Pressure as a control on the bulk modulus of C (diamond)

Using PBEsol in Quantum ESPRESSO, we look for the pressure that brings the bulk modulus of C (diamond) to 479.5 GPa, allowing a tolerance of 1.0 GPa. It should be kept in mind that the calculations were restricted to 0, 2, 4, 6 and 8 GPa.

The first run, at 0 GPa, gives 450.2 GPa. Starting from an end setting, the search obtained a value below the target, so only settings on the opposite side remain under consideration. Of these, 2 GPa is taken next and gives 457.5 GPa.

From a linear estimate based on the last two runs, the target should lie near 8.0 GPa. A run at the nearest available setting, 8 GPa, gives 479.2 GPa. This meets the target of 479.5 GPa within the tolerance, which concludes the search after three runs.